So we have 8 point defects in crystals that contain bromine to pick from. Target defect formation energy: 2.17 eV, tolerance 0.10 eV. Calculations are LDA in CP2K, one crystal at a time. First, the outward shift of the neighbours of each candidate. These come from earlier calculations.

| candidate | crystal structure | defect | mean outward shift of neighbours (Å) |
|---|---|---|---|
| Sn2I3Br | P3m1 | Sn vacancy (next to 6 I), cell of 23 atoms | -0.105 |
| ZrBr3 | P6_3/mcm | Br vacancy, cell of 23 atoms | 0.114 |
| Hg3Te2Br2 | I2_13 | Br vacancy, cell of 27 atoms | 0.382 |
| CdSbS2Br | C2/m | Sb vacancy, cell of 29 atoms | 0.040 |
| Bi2I5Br | Cm | Br-on-I antisite (site 1 of 3), cell of 24 atoms | -0.013 |
| Ti2BrN2Cl | R3m | N-on-Cl antisite, cell of 24 atoms | 0.031 |
| MoTe4Br | – | Mo vacancy, sheet, cell of 35 atoms | 0.011 |
| BiBrO | P4/nmm | Bi vacancy, cell of 23 atoms | 0.220 |

Here is a useful trend. Among point defects in crystals that contain bromine, when the outward shift of the neighbours is larger, the defect formation energy is mostly higher too. Earlier results show this. We follow it.

Let's begin with the N-on-Cl antisite in Ti2BrN2Cl. We get 5.17 eV. Above target. Next is the Br-on-I antisite in Bi2I5Br, whose outward shift of the neighbours is smaller, at -0.013 Å. We get -0.27 eV. A linear estimate from the last two results says: outward shift of the neighbours near 0.007 Å. The nearest candidate left is the Mo vacancy in MoTe4Br, with 0.011 Å. Result: 2.26 eV. So this is the crystal we were looking for.